Which of these 13 crystals that contain zinc has a mean nearest-neighbour distance of 2.5887 Å, within 0.0300 Å? I calculated the mean nearest-neighbour distance one candidate at a time with r2SCAN in VASP 6.6.1.

Here is the known mean atomic mass for every candidate:

```
candidate,mean atomic mass (u)
Na6ZnSe4 (P6_3mc),47.2
Zn2SnPbSb2As2 (Ama2),106.3
MgZn2Se3 (Imm2),65.3
Zn3Sn (I4/mmm),78.7
Sc2ZnO4 (R3m),31.3
Zn3As2 (Ia-3),69.2
ZnSnO3 (Amm2),46.4
Zn2PdPtO4 (R-3m),62.0
Zn3CdTe2Se2 (Cmm2),90.2
Mg2ZnCdTe2O2 (Pm),64.2
Zn3HgSe4 (P3m1),89.1
V2Zn3O8 (Cmce),32.8
ZnCd3S4 (Pm),66.4
```

Earlier results for crystals that contain zinc show that those with a higher mean atomic mass mostly have a larger mean nearest-neighbour distance as well. That guides which candidate to try.

The first run is for V2Zn3O8: 1.7927 Å.

Too low. Going to a higher mean atomic mass, I picked Zn3HgSe4 (89.1 u), which gives 2.4780 Å.

A linear estimate from the two most recent results suggests a mean atomic mass of approximately 98.2 u. The nearest remaining candidate is Zn3CdTe2Se2, with 90.2 u, which yields 2.5512 Å.

That's too low, so next is a crystal with a higher mean atomic mass: Zn2SnPbSb2As2, at 106.3 u. It gives 2.5697 Å.

With 2.5697 Å, Zn2SnPbSb2As2 meets the target. The search took four runs in all.